# Tuning the lattice parameter a of ZrTi2Pb3O9 (Cmmm) by pressure

Here we look for the pressure at which the lattice parameter a of ZrTi2Pb3O9 (Cmmm) equals 5.698 Å, within 0.005 Å, based on MACE-MPA-0 calculations in MACE. Runs are available only at the following settings: 0, 2, 4, 6 and 8 GPa.

At 0 GPa, the starting point, the result is 5.749 Å.

So far the result is too high. It is known that pressure usually shortens the lattice parameters, which points the search toward 4 GPa. That run gives 5.695 Å. The result lies within the tolerance, and the search is finished.